### Finding the strain along [110] under uniaxial stress at which Pt (fcc) reaches a target density of states near the Fermi level

In this exercise, we look for the strain along [110] under uniaxial stress at which Pt (fcc) has a density of states near the Fermi level of 1.725 states/eV per atom, to within 0.007 states/eV per atom. The calculations use r2SCAN in the unnamed code. The available runs cover 0, +1.5, +3 and +4.5 %, and no other settings.

The first run, at 0 %, gives 1.738 states/eV per atom. Our first run sat at the end of the range of settings, and its value came out too high. Only settings on one side remain, so we try +1.5 % next, which gives 1.721 states/eV per atom. This lies within the tolerance of the target, so no further runs are needed.